Goal: a band gap of 0.850 eV (within 0.006 eV) for CdS (wurtzite), to be reached by adjusting the strain along [0001] under uniaxial stress. All runs used LDA in CP2K. Only the settings -2, -1, 0, +1 and +2 % were available for runs.

The series began at -1 %, with a result of 0.960 eV. Too high. With only one point the direction was not known, so a second run followed at +1 %, giving 0.892 eV. A linear estimate placed the target at about +2.2 %. The run was made at +2 % instead, as the nearest possible setting, and gave 0.852 eV. The result lay within the tolerance, so the search stopped there.